## Finding the number of layers that gives PbO (P4/nmm) a chosen ionisation energy

At which number of layers does PbO (P4/nmm) have an ionisation energy of 4.39 eV, within 0.01 eV? Calculations with rVV10 in Quantum ESPRESSO 7.5 provide the answer. We cannot choose the setting freely, because runs are possible only at 1, 2, 3 and 4 layers.

The search begins at 3 layers, where the value is 4.42 eV.
Too high, then. To learn which way to go, a second run is made at 1 layer, and it gives 4.77 eV.
The last step went the wrong way, so the next run is at 4 layers, on the other side. It gives 4.39 eV.
The result therefore meets the target of 4.39 eV within the tolerance, and we end the search.

Each run mentioned above appears in the table that follows, in the sequence in which it was carried out.

```
layers,ionisation energy (eV)
3,4.42
1,4.77
4,4.39
```